At which biaxial strain in the (0001) plane does Ba2BiSbO6 (R-3) have a mean nearest-neighbour distance of 2.186 Å? Tolerance 0.001 Å. Runs use HSE06 in VASP. We can compute at -1, -0.5, 0, +0.5 and +1 % and at no other settings.

At 0 % the value is 2.181 Å. Value too low at this point. Stretching a crystal usually moves its atoms apart, so we try +1 % next. The run gives 2.191 Å.

By a straight line through the last two points, the target lies at about +0.50 %. The run at +0.5 %, the closest setting available, gives 2.186 Å. That is within the tolerance. We stop here.